Which of 8 crystals that contain sulfur has a formation energy of −0.3736 eV/atom, within 0.0300 eV/atom? Candidates are calculated one by one with PBE+D3(BJ) in GPAW.

Earlier calculations give the volume per atom of each candidate:

| candidate | structure | volume per atom (Å³) |
|---|---|---|
| Ge3SnS8 | I-42m | 22.8 |
| HfTi2SeS5 | P3m1 | 19.7 |
| TiMoS4 | P-6m2 | 17.7 |
| Ga3InSe2S2 | Pm | 24.4 |
| Ta2PdSeS5 | Cm | 19.1 |
| AlBiS3 | P3m1 | 23.6 |
| Ga4SeS3 | P-6m2 | 22.5 |
| GaTlSeS | P3m1 | 25.8 |

The choice rests on earlier results for crystals that contain sulfur. There, the formation energy is mostly higher where the volume per atom is larger.

The first candidate is AlBiS3. Its formation energy comes out as −0.7283 eV/atom. To bring the value up, the next candidate has a larger volume per atom: GaTlSeS (25.8 Å³). It returns −0.3739 eV/atom. Done in two runs: this crystal is the one that was looked for.